### Volume per atom among crystals of space group Imm2

The task is to find, among 12 crystals of space group Imm2, a crystal whose volume per atom is 20.53 Å³ to within 0.70 Å³. The volume per atom is computed with PBE in GPAW, one crystal after another. The table lists the mean atomic mass of the candidates, which is known in advance.

| candidate | mean atomic mass (u) |
|---|---|
| AlIn4P5 | 64 |
| HfSi4C5 | 35 |
| CaZrSi2Ge2 | 55 |
| Ta2V2Si7Ge | 61 |
| Si4GeC5 | 25 |
| In3As2P | 88 |
| Ti2NbWO8 | 42 |
| TaAl3 | 65 |
| In5As2P3 | 82 |
| Al2Ga3As5 | 64 |
| ZrSi4C5 | 26 |
| TiSi4C5 | 22 |

Previous results for crystals of space group Imm2 indicate that the volume per atom is mostly larger when the mean atomic mass is higher. That helps us choose among the candidates.

1. Starting with TiSi4C5, we find a volume per atom of 11.09 Å³.
2. With the value too low, the next choice is CaZrSi2Ge2, which has a higher mean atomic mass of 55 u and gives 20.40 Å³.

The search ends here, since this is the crystal we wanted.